Among 14 germanium-doped crystals, one with a change in volume per atom of 3.451 % within 0.200 % is sought. r2SCAN+SOC calculations in the unnamed plane-wave code, one candidate at a time.

Below are the distances to the site's neighbours of all candidates, as calculated earlier.

| candidate | crystal structure | defect | mean distance to neighbours (Å) |
|---|---|---|---|
| In2Pt | antifluorite | Ge-doped, cell of 24 atoms | 2.647 |
| SiO2 | P3_221 | Ge-doped, cell of 27 atoms | 2.385 |
| TiAlCu2 | Heusler | Ge-doped, cell of 32 atoms | 2.622 |
| Al4PN3 | P3m1 | Ge-doped, cell of 32 atoms | 2.364 |
| Pd5SnP | P4/mmm | Ge-doped, cell of 28 atoms | 2.803 |
| AlPd | P2_13 | Ge-doped, cell of 32 atoms | 2.608 |
| YC2 | I4/mmm | Ge-doped, cell of 24 atoms | 1.805 |
| CaLi2SiO4 | I-42m | Ge-doped, cell of 32 atoms | 1.753 |
| Nb2GaC | P6_3/mmc | Ge-doped, cell of 32 atoms | 2.972 |
| MoSi2 | I4/mmm | Ge-doped, cell of 27 atoms | 2.640 |
| NbN | WC type | Ge-doped, cell of 36 atoms | 2.356 |
| AlCo | CsCl type | Ge-doped, cell of 32 atoms | 2.425 |
| TiC | rock salt | Ge-doped, cell of 54 atoms | 2.355 |
| La3Au3Bi4 | I-43d | Ge-doped, cell of 40 atoms | 2.660 |

For germanium-doped crystals, earlier results link a larger distance to the site's neighbours mostly to a smaller change in volume per atom. The choice of candidates follows this. Starting with Ge-doped Pd5SnP: change in volume per atom -1.027 %. Below the target, so a smaller distance to the site's neighbours is tried next. Ge-doped TiC, at 2.355 Å, gives 2.306 %. Since the target is undershot, the next candidate is Ge-doped YC2, whose distance to the site's neighbours is smaller at 1.805 Å, and it returns 3.407 %. This crystal is the one looked for, and the search ends here.